We seek the pressure at which AlFe3 (Fm-3m) has a lattice parameter a of 5.7452 Å, to within 0.0060 Å. The answer comes from MEAM calculations run in LAMMPS 22 Jul 2025. Runs can be carried out at 0, 2.5, 5 and 10 GPa, and at no other setting.

A first run at 0 GPa gives 5.7581 Å. The value so far is too high. It is known that pressure usually shortens the lattice parameters. The next run therefore uses 2.5 GPa, which gives 5.7272 Å. No available setting meets the target of 5.7452 Å. The results for 0 GPa and 2.5 GPa lie on either side of it. 0 GPa comes closest, at 5.7581 Å. Linear interpolation places the target near 1.0 GPa.